Locating a wanted Young's modulus among crystals of four elements

Calculations with MACE-MPA-0 in MACE are used to search 14 crystals of four elements for one whose Young's modulus comes to 218.29 GPa, allowing a deviation of 10.00 GPa, with one candidate calculated at a time. As a starting point, the table below collects the volume per atom of each candidate, as obtained in earlier calculations.

```
candidate           volume per atom (Å³)
Li2ScSbS4 (C2/m)                   19.41
ZrSi2GeO8 (C2)                     17.20
TiGe2SnO6 (R3m)                    13.44
TaVWSi6 (I4mm)                     13.59
Al2Ga2SbP3 (Pm)                    22.69
BaSrNb2O6 (P4/mmm)                 13.93
AlGaInP3 (Pm)                      22.71
KFeNiAs2 (I-4m2)                   19.88
Hf2NbVO8 (Cmm2)                    12.30
Mn3Al2Co3N2 (Pmmm)                 10.68
Ti4Ni3RuSi4 (Pm)                   13.61
LiPbIO (C2/m)                      26.98
Zn4Cd2Te3S3 (Cm)                   26.68
TiTa2NbN4 (P3m1)                   10.43
```

For crystals of four elements, earlier results indicate that a larger volume per atom mostly comes with a lower Young's modulus. This relation is used to direct the search.

The search begins with Ti4Ni3RuSi4, whose Young's modulus comes out as 206.76 GPa. The result is too low, so a candidate with a smaller volume per atom is needed, and TiGe2SnO6, at 13.44 Å³, gives 63.80 GPa. With TiGe2SnO6, the result moves away from the target rather than towards it, indicating that the volume per atom is not the whole story. The search continues with the remaining candidates. Because the value is below the target, TiTa2NbN4 is tried next, since its volume per atom of 10.43 Å³ is smaller. It returns 439.82 GPa. The last two results, joined by a straight line, point to a volume per atom of about 12.20 Å³. The search therefore continues with Hf2NbVO8, whose volume per atom of 12.30 Å³ is the closest among those left, and obtains 219.54 GPa. The search therefore ends with this crystal, which matches the target of 218.29 GPa after four runs.